We look for the biaxial strain in the (110) plane that brings the band gap of TiNiSi (half-Heusler) to 0.92 eV, within 0.01 eV, using G0W0@PBE calculations in VASP. We take the structures as relaxed with PBE and do not relax them again. Only the settings -3.6, -2.4, -1.2 and 0 % are available for calculation.

A first calculation at 0 % yields 1.10 eV.

The search starts at an extreme setting, and the value there is too high. That leaves only one direction to go. Setting −1.2 % comes next and yields 1.05 eV.

Fitting a straight line to the last two runs, we expect the target at about −4.3 %. The run at −3.6 %, the nearest setting, returns 0.92 eV.

The value falls inside the tolerance around the target, which ends the search after three runs.